At which share of Ba replaced by Sr does Ba3Zr2SnO9 (Cmmm) reach a formation energy of -2.890 eV/atom, within 0.002 eV/atom? We answer this with PBE calculations in the unnamed plane-wave code. We can run at 0, 33.3, 66.7 and 100 % only.

The first run, at 0 %, gives -2.925 eV/atom. Starting from an extreme setting left just one direction open once the first value proved too low. Next in line is 66.7 %, which yields -2.902 eV/atom. Not far enough yet. The next run, at 100 %, yields -2.891 eV/atom. This lies within the tolerance of the target, so the search ends after three runs.